## Finding a crystal with a chosen band gap among crystals of space group I4mm

We calculate the band gap of 8 crystals of space group I4mm one by one with PBE in PySCF 2.15.1 until one reaches 1.99 eV within 0.09 eV. A relaxation with PBEsol provides the crystal structures used here. We start from the known mean atomic mass of the candidates, listed below.

| candidate | mean atomic mass (u) |
|---|---|
| Pb3TeSeS | 143.37 |
| Li2PCN | 14.17 |
| ZrTiPb2O6 | 64.95 |
| Li2TaNbO6 | 38.37 |
| EuIn2SiGe | 96.46 |
| LaIn2SiGe | 93.85 |
| SnPb2TeSe2 | 136.44 |
| ZrTiSn2O6 | 47.25 |

For crystals of space group I4mm, earlier results link a higher mean atomic mass to a mostly smaller band gap, and the search relies on this link.

The search starts at EuIn2SiGe, whose band gap is 0.00 eV. The value falls short of the target, so we move to Li2TaNbO6, whose mean atomic mass of 38.37 u is lower. It gives 1.95 eV. The value lies within the tolerance, so this is the crystal in question and no further candidates need checking.